The task is to find, among 8 crystals of space group R-3m, a crystal whose effective hole mass is 0.422 mₑ within 0.020 mₑ. Each candidate is calculated in turn with LDA, using GPAW.

The table below gives the minimum direct gap of each candidate, taken from earlier calculations.

| candidate | minimum direct gap (eV) |
|---|---|
| LiYS2 | 2.714 |
| LiYSe2 | 2.501 |
| Ca2AsCl | 1.321 |
| RbKPb2O3 | 1.355 |
| LiAlS2 | 2.971 |
| CsYS2 | 2.373 |
| LuAgO2 | 2.818 |
| LaAgO2 | 2.840 |

In earlier results for crystals of space group R-3m, those with a larger minimum direct gap have mostly had a larger effective hole mass, so we choose candidates with this in mind.

Starting with LuAgO2, the calculation gives 0.623 mₑ.

To bring the value down, we move to CsYS2, whose minimum direct gap of 2.373 eV is smaller. Its result is 0.528 mₑ.

Too high, so a smaller minimum direct gap is wanted. We take RbKPb2O3 (1.355 eV), which yields 0.248 mₑ.

The search closes without a result. Both the rule used to choose candidates and the values computed so far point to a minimum direct gap in the interval from 1.355 eV to 2.373 eV, and no candidate left untested lies in it. Of the crystals examined, CsYS2 came closest, at 0.528 mₑ.